# Finding the pressure at which YSe (rock salt) reaches the wanted lattice parameter a

Using SevenNet-l3i5 in SevenNet, I looked for the pressure that brings the lattice parameter a of YSe (rock salt) to 5.759 Å, to within 0.002 Å. I should say that runs are possible at 0, 0.5, 1 and 1.5 GPa and at nothing in between.

I started at 0 GPa, which gave 5.785 Å. Up to now the value is too high. It is known that pressure usually shortens the lattice parameters. Following that, the search moves on to 0.5 GPa, where the result is 5.772 Å.

The linear estimate from the two latest runs is about 1.00 GPa. At 1 GPa, the nearest setting available, the result was 5.760 Å. This result is close enough to 5.759 Å, so no further runs are needed. The search took three runs in total.